### Adjustment of the band gap of MoSeS (R3m) by variation of number of layers

Calculations with LDA in CP2K were used to establish at which number of layers the band gap of MoSeS (R3m) comes to 0.265 eV, with a tolerance of 0.090 eV. Of all conceivable settings, runs are possible only at 1, 2, 3 and 4 layers.

Starting at 4 layers gave 0.000 eV.

The first run was made at the extreme end of the available settings, and its result was too low. Only settings on one side therefore remain, and 2 layers was taken next. It gave 0.850 eV.

The target lies between the results at 2 layers and 4 layers, so 3 layers, between the two, was tried next. It gave 0.274 eV.

With this result inside the tolerance, the search was concluded after three runs.